The task was to find the pressure that brought the Fermi velocity of CoSi2 (fluorite) to 7.61 ×10⁵ m/s, within 0.01 ×10⁵ m/s. Calculations were done with PBEsol in VASP 6.6.1. The search was limited to the settings for which runs were possible, namely 0, 1.5, 3 and 4.5 GPa.

The first run, at 0 GPa, gave 7.56 ×10⁵ m/s. With the first run at one end of the range and its value too low, the remaining settings all lay on one side. We ran 3 GPa next and obtained 7.65 ×10⁵ m/s. Following a straight line through the previous two runs to about 1.7 GPa, we ran at the nearest setting, 1.5 GPa, and obtained 7.61 ×10⁵ m/s. The value was within the tolerance, which ended the search.

The runs are listed below in the order in which they were done.

```json
[
  {"pressure (GPa)": 0, "mean Fermi velocity (×10⁵ m/s)": 7.56},
  {"pressure (GPa)": 3, "mean Fermi velocity (×10⁵ m/s)": 7.65},
  {"pressure (GPa)": 1.5, "mean Fermi velocity (×10⁵ m/s)": 7.61}
]
```